This section determines the biaxial strain in the (0001) plane that brings the mean nearest-neighbour distance of V2Te3 (R-3) to 2.768 Å, to within 0.001 Å, using PBE as implemented in Quantum ESPRESSO 7.5. Calculations are available only at the settings -2, -1, 0, +1 and +2 %.

The search begins at −1 %, where the result is 2.751 Å. It is established that stretching a crystal usually moves its atoms apart. Since the value so far is too low, the search moved to +1 %, where the calculation gave 2.761 Å. A straight line through the last two runs reaches the target at about +2.4 %. The nearest available setting is +2 %, which gives 2.768 Å. Since this value is within the tolerance of the target value, no further runs are needed.